The question is at which strain along [010] under uniaxial stress the mean nearest-neighbour distance of AlIn4As5 (Cm) reaches 2.558 Å, within 0.001 Å. I answer it with PET-OMAD-S calculations in UPET. The available runs cover -3, -1.5, 0, +1.5 and +3 %, with nothing in between.

At 0 %, the first run comes out at 2.565 Å. So far the value comes out too high. I choose -3 % next because stretching a crystal usually moves its atoms apart, and it gives 2.553 Å. Drawing a straight line through the last two results, I expect the target near -1.8 %. I run the nearest available setting, -1.5 %, and get 2.559 Å. It falls within the tolerance, which ends the search after three runs.

I put all the runs described so far into the following table, in the order I made them.

\begin{tabular}{lr}
\hline
strain (\%) & mean nearest-neighbour distance (Å) \\
\hline
0 & 2.565 \\
-3 & 2.553 \\
-1.5 & 2.559 \\
\hline
\end{tabular}